A search among crystals of three elements for a given band gap

We look among 16 crystals of three elements for one with a band gap of 5.1 eV, within 0.2 eV. The band gap is calculated for one candidate at a time, with HSE06 in VASP.

For each candidate, the mean nearest-neighbour distance is known from earlier calculations. The values are as follows.

```
candidate  structure  mean nearest-neighbour distance (Å)
SnSiO4           I-4                               1.6717
YCuS2           R-3m                               2.2894
AlCuS2      P6_3/mmc                               2.2158
Cd4SeS3           Cm                               2.5644
GaIn6As7          R3                               2.5778
AlAgO2          R-3m                               1.9663
Ca4H7F         P-43m                               2.3513
Sn2PbTe3       P-3m1                               3.1918
Mg5TeSe4        I4/m                               2.6835
Ca5TeSe4        I4/m                               2.9466
SrZnO2          R-3m                               1.9497
SrMg2Sb2       P-3m1                               2.9739
ZrSnS4         P-4m2                               2.5508
K3TeF          Pm-3m                               2.8641
SnPb5Te6        C2/m                               3.2195
Si5SnN8           Pm                               1.7450
```

This trend holds for crystals of three elements in earlier results: a larger mean nearest-neighbour distance mostly means a smaller band gap. It guides the next choice. The first candidate is SnPb5Te6. Its band gap comes out at 0.9 eV. Below the target, the search moves to a smaller mean nearest-neighbour distance and takes Si5SnN8 (1.7450 Å). This gives 4.6 eV. Since the value is too low, we try SnSiO4. Its mean nearest-neighbour distance of 1.6717 Å is smaller. The result is 5.2 eV. The tolerance is met. The search is complete after three runs.